Tuning the density of states near the Fermi level of CrPt3 (Cu3Au type) through the share of Pt replaced by Pd

The aim of this part of the work was to locate the share of Pt replaced by Pd for which the density of states near the Fermi level of CrPt3 (Cu3Au type) equals 1.135 states/eV per atom within a tolerance of 0.003 states/eV per atom. The calculations were carried out with PBEsol in VASP. Since runs are possible only at 0, 33.3, 50, 83.3 and 100 %, the answer is restricted to these values.

The first calculation, at 100 %, gives 1.249 states/eV per atom.

With the first run at the edge of the range giving too high a value, the search could continue in one direction only, and the run at 50 % then gave 1.143 states/eV per atom.

Although the change went the right way, it was too small, and the next calculation was therefore made further on, at 33.3 %. It yields 1.130 states/eV per atom.

The search closed without success. Of the two adjacent settings 33.3 % and 50 %, whose results enclose the target of 1.135 states/eV per atom, 33.3 % comes nearer with 1.130 states/eV per atom, but still lies outside the tolerance, as does the other. Interpolating linearly between them gives about 40 % for the target.